**Tuning TaCrWC (P-3m1) to a wanted uniaxial stress by varying the strain along [0001] under uniaxial stress**

To find the strain along [0001] under uniaxial stress that brings the uniaxial stress of TaCrWC (P-3m1) to -3.98 GPa (within 0.80 GPa), I ran a series of optB88-vdW calculations with CP2K 2026.2. The settings available are -2.4, -1.2, +1.2 and +2.4 %. No other values can be run.

Starting at +2.4 %, the run gives 7.80 GPa. At this point the result is too high. The physics helps here: more stretching needs more tensile stress. So +1.2 % is the sensible next step, and it returns 4.05 GPa. A linear estimate from the last two runs says about -1.4 %. So the next run is at -1.2 %, the nearest available, giving -4.10 GPa. The result is within the tolerance around the target, which ends the search after three runs.

To keep things easy to follow, all runs are collected below in the order they were done.

| strain (%) | uniaxial stress (GPa) |
|---|---|
| 2.4 | 7.80 |
| 1.2 | 4.05 |
| -1.2 | -4.10 |